# Which thickness of a film with (11-20) faces gives Mg2ZnO3 (P-3m1) the right electron affinity

So, for Mg2ZnO3 (P-3m1): which thickness of a film with (11-20) faces brings its electron affinity to 2.64 eV, to within 0.03 eV? We'll work it out with HSE06, using the unnamed code. For the structures, we started from ones relaxed with PBEsol. We can only run it at 4.5, 6, 7.5 and 9 Å, so those are the settings to pick from.

Our first run is at 4.5 Å, and it comes out at 3.16 eV. Too high on the first try, and that was at the end of the range, so there is nothing further in that direction. We go to 7.5 Å, which comes out at 2.76 eV. That moved us toward the target but not all the way, so we push on to 9 Å. It gives 2.66 eV. That lands inside the tolerance around the target of 2.64 eV, so we stop.